At what thickness of a film with (11-20) faces does the minimum direct gap of ZnS (P6_3mc) come to 4.590 eV, within 0.006 eV? To answer this, we carried out PBE0 calculations with the unnamed plane-wave code. The crystal structures used here had been relaxed beforehand with PBEsol. Only the settings 3.8, 5.7, 7.6 and 9.5 Å are accessible in these calculations.

Starting at 3.8 Å, we obtain 4.878 eV.

Because the first run was made at an extreme setting and its value came out too high, the search can move in one direction only. With 7.6 Å, the result is 4.589 eV. This is within the tolerance of the target, and the search ends here.